Target work function among sheets that contain tantalum

A crystal with a work function of 5.2 eV, within 0.1 eV, is sought among 15 sheets that contain tantalum. One candidate at a time is calculated with r2SCAN+D3(BJ) in VASP.

Earlier calculations provide the mean nearest-neighbour distance for every candidate. The following table collects these values.

```
candidate                 form  mean nearest-neighbour distance (Å)
TaIrTe4           single layer                                 2.69
TaMoS4                2 layers                                 2.42
TaNbPdS6          single layer                                 2.40
TaPtTe5               2 layers                                 2.72
HfTaTe4               4 layers                                 2.82
TaSn3Se8          single layer                                 2.65
TaWS4                 2 layers                                 2.42
TaSnS4                2 layers                                 2.48
Ta2PdSe6          single layer                                 2.53
TaMoSe4               2 layers                                 2.55
TaWMo2S8          single layer                                 2.41
HfTaTe2S2             2 layers                                 2.59
TaS2       parallel, S over Ta                                 2.47
TaMoSe2S2             2 layers                                 2.47
TaSe2             single layer                                 2.59
```

We rely on a trend found in earlier results for sheets that contain tantalum. A larger mean nearest-neighbour distance there mostly comes with a smaller work function. This trend informs which candidate to try.

For TaSe2, the first candidate, the work function is 4.7 eV.

Too low a result calls for a smaller mean nearest-neighbour distance. The candidate TaS2, at 2.47 Å, gives 5.1 eV.

The result agrees with the target of 5.2 eV within the tolerance. This crystal is the one looked for.